**Selecting a crystal from crystals that contain germanium by its elastic constant C33**

Which of 12 crystals that contain germanium has an elastic constant C33 of 143.54 GPa, within 10.00 GPa? I calculate the elastic constant C33 with PET-OMat-S in UPET, one candidate at a time.

I list below the known volume per atom of the candidates, as obtained in earlier calculations.

<table>
<tr><th>candidate</th><th>structure</th><th>volume per atom (Å³)</th></tr>
<tr><td>Si7Ge5</td><td>P3m1</td><td>21.7</td></tr>
<tr><td>Ac3Ge</td><td>P6_3/mmc</td><td>35.1</td></tr>
<tr><td>Hf3Co3SiGe2</td><td>P-62m</td><td>14.9</td></tr>
<tr><td>HfNiGe</td><td>P6_3mc</td><td>15.7</td></tr>
<tr><td>TiNi6Si3Ge3</td><td>P-6m2</td><td>12.7</td></tr>
<tr><td>Fe2GeSn</td><td>P-6m2</td><td>16.3</td></tr>
<tr><td>Ge5TeSe2S2</td><td>R-3m</td><td>22.5</td></tr>
<tr><td>Cu2GeAsP</td><td>P4mm</td><td>18.0</td></tr>
<tr><td>TiCo6Si3Ge3</td><td>P-6m2</td><td>12.3</td></tr>
<tr><td>Ru6SiGe2</td><td>P-6</td><td>14.3</td></tr>
<tr><td>Zr3Ag4Ge2</td><td>P-62m</td><td>18.9</td></tr>
<tr><td>Si4Ge5Sn</td><td>I-4m2</td><td>23.4</td></tr>
</table>

For crystals that contain germanium, earlier results link a larger volume per atom to a lower value of elastic constant C33 in most cases. I pick candidates with this in mind.

The first candidate is Fe2GeSn, with an elastic constant C33 of 201.93 GPa. The result is above the target. Next is Zr3Ag4Ge2, with a larger volume per atom of 18.9 Å³, which gives 145.19 GPa. The search ends with Zr3Ag4Ge2, which gives 145.19 GPa. I needed two runs.